We look for the biaxial strain in the (0001) plane that brings the volume per atom of W2Mo2TeSe7 (P3m1) to 21.0 Å³ within 0.1 Å³, using PBE+D3(BJ) in VASP 6.6.1. Runs are possible at 0, +1, +2 and +3 %, and at no other setting.

We begin with 0 %. The result is 20.3 Å³. We know that stretching a crystal usually gives it more volume. With the current value too low, this points to +2 %, which yields 21.0 Å³. This matches the target 21.0 Å³ within the tolerance, so no further run is needed. The search uses two runs.